### Which thickness of a film with (11-20) faces gives NbN (WC type) the wanted density of states near the Fermi level

The density of states near the Fermi level of NbN (WC type) was to be brought to 0.443 states/eV per atom, within 0.008 states/eV per atom, by choosing the thickness of a film with (11-20) faces. Each run used PBE in SIESTA 5.4.2. Before these calculations, the structures were relaxed with PBEsol. Runs were possible only at 5.9, 7.3, 8.8 and 10.3 Å.

The search started at 7.3 Å, which gave 0.540 states/eV per atom. The value was above the target. With a single run the direction was unknown, so a second run followed at 8.8 Å, giving 0.539 states/eV per atom.

The value approached the target without reaching it, so 10.3 Å was tried next. It returned 0.447 states/eV per atom. The tolerance was met at this point, and the search for 0.443 states/eV per atom was complete.